For MgO2 (Pa-3), the biaxial strain in the (001) plane is varied until the minimum direct gap comes within 0.004 eV of 4.235 eV. All runs use LDA (VWN) in FLEUR. Structures were relaxed beforehand with HSE06. The choice of setting is limited to -4.5, -3, -1.5 and 0 %.

The first calculation is done at 0 %. It gives 4.198 eV. The search began at the end of the range. That first value was too low. So the remaining settings all lie on one side. Next comes -3 %, which gives 4.262 eV. The last two points, joined by a straight line, meet the target at about -1.7 %. The closest setting on offer is -1.5 %. There the value is 4.234 eV. The search ends here, after three runs. The result is within the tolerance.